# Adjusting the pressure to reach a set mean nearest-neighbour distance in GePb5C4 (R3m)

We sought the pressure at which the mean nearest-neighbour distance of GePb5C4 (R3m) reaches 2.307 Å to within 0.002 Å, using LDA calculations in VASP. Runs are available at 0, 1.5, 3 and 6 GPa and at no other settings.

At 6 GPa, the initial run gave a value of 2.272 Å.

It is known that pressure usually brings the atoms closer together. With the current value too low, the search moved to 3 GPa, where the result was 2.291 Å.

From a linear estimate through the last two runs, the target should be reached at roughly 0.5 GPa. At 0 GPa, the closest accessible setting, the value was 2.313 Å.

A straight line through the last two points reaches the target at about 0.8 GPa. The nearest available setting is 1.5 GPa, which gave 2.302 Å.

Although the target of 2.307 Å is bracketed by the results for 0 GPa and 1.5 GPa, two neighbouring settings, neither lies within the tolerance, so the search stops without a match. The closest result is 2.302 Å, obtained with 1.5 GPa. Interpolating linearly, the target would be reached at roughly 0.8 GPa.